The question was at which biaxial strain in the (001) plane the volume per atom of Ta2WMo2 (I4mm) would reach 16.303 Å³, within 0.030 Å³, and we answered it with PBEsol calculations in Quantum ESPRESSO. Only the settings -1.5, -0.75, 0, +0.75 and +1.5 % are admissible for the calculations.

Our first try was at 0 %, which came out at 16.146 Å³.

At this point the value was too low. We knew that stretching a crystal usually gives it more volume, so we moved to +1.5 %, which gave 16.454 Å³.

From the last two runs, a linear estimate gave about +0.76 %. We could not run exactly there, so we took +0.75 % and got 16.299 Å³.

That was within the tolerance, so we stopped there.